# Looking through crystals of space group Pmn2_1 for the effective hole mass we are after

The search runs over 8 crystals of space group Pmn2_1. The target effective hole mass is 1.1 mₑ, within 0.1 mₑ. One candidate at a time gets a PBE calculation in VASP 6.6.1. The table below lists the band gap for each candidate. These values come from earlier calculations.

\begin{tabular}{lr}
\hline
candidate & band gap (eV) \\
\hline
Si3Ge & 0.439 \\
Sc2TiPbO6 & 2.114 \\
MgAg2SiS4 & 1.602 \\
Sc2HfPbO6 & 3.146 \\
HfTiNi2Sn2 & 0.391 \\
Sc2ZrPbO6 & 3.058 \\
Cs2InAuBr6 & 0.568 \\
TaNbSe5 & 0.673 \\
\hline
\end{tabular}

Among crystals of space group Pmn2_1, earlier results link the two properties. A larger band gap mostly comes with a larger effective hole mass. That guides the next choice.

Take Si3Ge first. It gives 0.2 mₑ.

That is too low. So we want a crystal whose band gap is larger. We take Sc2TiPbO6, with a band gap of 2.114 eV. It gives 1.7 mₑ.

Use the last two results for a linear estimate. It gives a band gap near 1.444 eV. The best match left is MgAg2SiS4, at 1.602 eV, which gives 1.1 mₑ.

This is close enough to 1.1 mₑ. So this crystal is the one we wanted.